## Adjusting biaxial strain in the (001) plane to reach a given volume per atom in YPd3Ge (P4mm)

The biaxial strain in the (001) plane that brings the volume per atom of YPd3Ge (P4mm) to 17.96 Å³ ± 0.02 Å³ is sought, using PBEsol in VASP. Permitted settings for the runs are 0, +1, +2 and +3 %. Intermediate values are not available.

Run 1 is at 0 %: 17.79 Å³.

The value is too low. Since stretching a crystal usually gives it more volume, the next run uses +2 %, which gives 18.11 Å³.

A straight line through the last two runs reaches the target near +1.1 %. The nearest available setting, +1 %, gives 17.96 Å³.

This is close enough to 17.96 Å³. The search is complete.